### Screen of crystals that contain cadmium by Debye temperature

Using MACE-MPA-0 in MACE, the Debye temperature is calculated candidate by candidate until one of the 12 crystals that contain cadmium comes within 9 K of 627 K. Earlier calculations give the volume per atom for every candidate, as listed here.

| candidate | volume per atom (Å³) |
|---|---|
| CdSnN2 (R3m) | 16.3 |
| CdSnSeS (P4/mmm) | 24.4 |
| SrCd2As2 (P-3m1) | 26.5 |
| MgCdSi2As2P2 (P-4) | 22.9 |
| TiCdN2 (I-42d) | 14.1 |
| Mg3Zn4CdO8 (P3m1) | 12.8 |
| Zn4CdHg3Se8 (R3m) | 27.1 |
| ZnCdTe2 (I-42d) | 33.1 |
| Cd4HgTe5 (Imm2) | 36.9 |
| Zn3Cd3SeS5 (P3m1) | 23.7 |
| MgZnCd2S2O2 (Amm2) | 19.7 |
| CdSiO3 (R-3c) | 9.5 |

The choice of candidates follows a pattern seen in earlier results for crystals that contain cadmium: a larger volume per atom mostly comes with a lower Debye temperature.

For Mg3Zn4CdO8, the first candidate, the result is 399 K. Since the value is below the target, a candidate with a smaller volume per atom is chosen: CdSiO3, at 9.5 Å³. Its result is 632 K. The search ends here, since this crystal meets the target of 627 K.